The target is a mean nearest-neighbour distance of 3.0040 Å for GeBi2Te4 (single layer), with a tolerance of 0.0020 Å. The setting to be varied is the biaxial strain in its plane. All runs use PBEsol in the unnamed code. The choice of setting is limited. A run can be made at 0, +1, +2 and +4 % only.

The first run, at 0 %, gives 3.0000 Å.
The current value is too low. We recall that stretching a crystal usually moves its atoms apart. This points to +1 % as the next setting, and the calculation gives 3.0091 Å.
The settings 0 % and +1 % are neighbours, and the target of 3.0040 Å lies between their results. Neither result is within the tolerance. The closest is 0 %, with 3.0000 Å. A straight line between the two results reaches the target at about +0.4 %.